The search looked for a band gap of 2.19 eV, within 0.09 eV, among 8 crystals of space group Imm2. Each candidate was calculated in turn in VASP at the r2SCAN level. Below, each candidate is listed with its volume per atom, taken from earlier calculations.

| candidate | volume per atom (Å³) |
|---|---|
| Ga3AsP2 | 21.0 |
| RuTe | 25.0 |
| NbTe | 32.2 |
| CuSb | 24.4 |
| Al2GaSb3 | 29.3 |
| Al2InN3 | 11.9 |
| CeO2 | 13.4 |
| Al3Sb2P | 26.1 |

Among crystals of space group Imm2, a larger volume per atom had mostly gone with a smaller band gap in earlier results. The choice was guided by this. For the first candidate, Al3Sb2P, the result was 1.16 eV. The value lay below the target, so Ga3AsP2, with a smaller volume per atom (21.0 Å³), followed. It gave 1.74 eV. A candidate with a smaller volume per atom was needed because the result was too low. CeO2, with 13.4 Å³, gave 2.14 eV. With this result the crystal sought was found, and no further candidates were calculated.